## Search of crystals of space group P2_1/c for a wanted Young's modulus

It was to be found which of 15 crystals of space group P2_1/c reaches a Young's modulus of 90 GPa, within 8 GPa. For this, the candidates were calculated one at a time with SevenNet-l3i5, using SevenNet.

Earlier calculations have already provided the mean nearest-neighbour distance of every candidate. These values are listed here:

```
candidate,mean nearest-neighbour distance (Å)
CoAgP4,2.24
HfNbO4,2.08
TiTaO4,2.01
CdCoSb4,2.60
CdP4,2.30
NiPtAs4,2.42
Ba2As2O5,2.00
CoAuSe4,2.43
NbAlO4,1.90
NbGaO4,2.03
Gd2LuScO6,2.16
ScTaO4,2.01
YNbO4,2.04
LuScAl2O6,1.85
ZnSnN2,2.05
```

Earlier results for crystals of space group P2_1/c show that those with a larger mean nearest-neighbour distance mostly have a lower Young's modulus, and this was used to guide the choice of candidates.

1. A value of 301 GPa was obtained for NbAlO4, the first candidate.
2. The result exceeded the target, and CoAuSe4, whose mean nearest-neighbour distance was 2.43 Å, was chosen for its larger mean nearest-neighbour distance. It gave 49 GPa.
3. By a linear estimate through the last two results, the target lies at a mean nearest-neighbour distance of about 2.34 Å. Among the remaining candidates, CdP4 is closest, at 2.30 Å, and gave 45 GPa.
4. The rule of thumb did not hold for CdP4: its result lies further from the target. So more than the mean nearest-neighbour distance counts, and further candidates were calculated. To bring the result up, CoAgP4 was taken next, as its mean nearest-neighbour distance of 2.24 Å is smaller. It gave 85 GPa.

This lies within the tolerance, and the search was stopped after four runs, with this crystal as the result.